Strain normal to the plane of TiNbSi2 (Cmmm) as a function of biaxial strain in the (001) plane

We look for the biaxial strain in the (001) plane that gives TiNbSi2 (Cmmm) a strain normal to the plane of 1.3 %, to within 0.2 %. Each run is an LAK calculation in VASP. Each run must use one of the listed settings. These are -2.4, -1.2, +1.2 and +2.4 %.

The first run, at -2.4 %, gives 2.4 %. We know that a crystal that is stretched in a plane usually gets thinner across it. The current value is too high. This points to +1.2 % as the next setting. The result is -1.0 %. The linear estimate from the last two runs is -1.2 %. Nearest to that is -1.2 %, which gives 1.2 %. This is within the tolerance. The search ends.